At which pressure does the band gap of MgGe2SnN4 (Cm) come to 1.66 eV, within 0.01 eV? This is determined from mBJ calculations carried out in VASP. Prior to these calculations, all structures were relaxed with r2SCAN. Calculations can be carried out only at 0, 5, 10 and 20 GPa.

The first run, at 0 GPa, gives 1.86 eV.

The search began at an extreme of the available settings. The value obtained there was too high, which leaves only settings on one side. Of these, 10 GPa is taken next and gives 1.70 eV.

The last step went in the right direction but not far enough. The next run, at 20 GPa, further along, gives 1.66 eV.

This value meets the target of 1.66 eV within the tolerance, and no further run is needed.